# Searching crystals of space group P3m1 that contain sulfur for a given effective hole mass

The question is which of 10 crystals of space group P3m1 that contain sulfur has an effective hole mass of 0.236 mₑ, within 0.020 mₑ. I calculated the effective hole mass one candidate at a time with r2SCAN in GPAW. The crystal structures come from a prior PBE+D3(BJ) relaxation. From earlier calculations I already had the minimum direct gap of each candidate:

```
candidate   minimum direct gap (eV)
HfSeS                         1.884
Al3Ga5S8                      2.532
W2Mo2SeS7                     1.133
Ga2In2Se3S                    1.007
Ga4In4Se7S                    0.888
Ga4SeS3                       1.888
Ga3InS4                       1.735
In4SeS3                       1.056
Al4SeS3                       2.736
W2Se3S                        1.419
```

I chose the next candidate using a trend from earlier results: for crystals of space group P3m1 that contain sulfur, a larger minimum direct gap mostly means a larger effective hole mass.

I began with W2Se3S. Its effective hole mass comes out at 0.735 mₑ. Since the value is too high, the next choice is Ga4In4Se7S, whose minimum direct gap is smaller at 0.888 eV. The result is 0.241 mₑ. So this is the crystal I was looking for.